This search sought the biaxial strain in the (0001) plane giving GaInAsN (P3m1) a density of 5.93 g/cm³, within 0.01 g/cm³. All runs used PBEsol with VASP. Runs were possible only at 0, +0.8, +1.6 and +2.4 %.

The search started at +1.6 %, which gave 5.98 g/cm³. The value so far was too high. Since stretching a crystal usually lowers its density, the next run used +2.4 %, which gave 5.93 g/cm³. This was within the tolerance, and the search for 5.93 g/cm³ ended after two runs.